Determination of the strain along [0001] under uniaxial stress at which Al4C3 (R-3m) attains a specified Young's modulus

The strain along [0001] under uniaxial stress at which the Young's modulus of Al4C3 (R-3m) reaches 271 GPa, within 1 GPa, is sought. It is determined by calculations with PBEsol in Quantum ESPRESSO. Only the settings 0, +0.8, +1.6 and +2.4 % can be used for runs.

At +0.8 %, a value of 275 GPa is obtained. The value is above the target, and the direction of change is not yet known, so 0 % is tried next. It gives 279 GPa.

On a straight line through the last two results the target lies near +1.60 %. This is approximated by +1.6 %, which gives 271 GPa. The tolerance is met, and no further runs are needed. In all, three runs were made.